**Tuning the density of ZrNiSi2 (Pmc2_1) by biaxial strain in the (100) plane**

The aim is to find the biaxial strain in the (100) plane at which the density of ZrNiSi2 (Pmc2_1) reaches 5.715 g/cm³, within 0.004 g/cm³. This is determined by calculations with MACE-MPA-0 in MACE 0.3.16. The admissible settings for a run are limited to 0, +0.5, +1 and +1.5 %.

The search begins at +1 %, where the result is 5.660 g/cm³.

At this stage the result was too low. It is known that stretching a crystal usually lowers its density. Accordingly, the search moved to 0 %, where the calculated value was 5.716 g/cm³.

This satisfies the tolerance. In total the search comprised two runs.

An interpolation between the runs gives about +0.018 % for exactly 5.715 g/cm³.